Screening of films with (100) faces by net spin moment per atom

To find which of 9 films with (100) faces has a net spin moment per atom of 0.451 μB within 0.010 μB, calculations with vdW-DF-C09 in SIESTA were carried out candidate by candidate. The crystal structures had previously been relaxed with PBEsol. The following table gives the density of states near the Fermi level of the candidates, taken from earlier calculations.

\begin{tabular}{lrrr}
\hline
candidate & crystal structure & film & DOS within 0.2 eV of the Fermi level (states/eV per atom) \\
\hline
MnGaNi2(100) & I4/mmm & 7.5 Å & 0.75 \\
LaFeSi(100) & P4/nmm & 4.0 Å & 0.43 \\
VSnO4(100) & Cmmm & 9.7 Å & 0.19 \\
NiCu(100) & C2/m & 4.0 Å & 1.15 \\
NiPd(100) & – & 13 Å, Pd at the surface & 1.62 \\
Ni3Pd2Pt(100) & – & 13 Å, Pt at the surface & 1.71 \\
Ni3AuPd2(100) & – & 13 Å, Au at the surface & 1.47 \\
Ni3CuPd2(100) & – & 13 Å, Cu at the surface & 1.47 \\
TaCrO4(100) & Cmmm & 6.5 Å & 0.46 \\
\hline
\end{tabular}

The selection was guided by earlier results for films with (100) faces, in which a higher density of states near the Fermi level is mostly accompanied by a larger net spin moment per atom.

A value of 0.179 μB was obtained for the first candidate, NiCu(100). As the value fell short of the target, Ni3Pd2Pt(100), whose density of states near the Fermi level is higher at 1.71 states/eV per atom, was calculated next and gave 0.544 μB. Drawing a straight line through the last two results gives a density of states near the Fermi level of about 1.57 states/eV per atom. Calculation of NiPd(100), the nearest remaining candidate at 1.62 states/eV per atom, yielded 0.545 μB. The calculation for NiPd(100) contradicted the rule of thumb by moving away from the target. Other factors besides the density of states near the Fermi level are therefore involved, and the search was continued. A crystal with a lower density of states near the Fermi level was needed after this high value, and Ni3AuPd2(100), at 1.47 states/eV per atom, was calculated, giving 0.446 μB. The search was accordingly concluded, this crystal being the one that was looked for.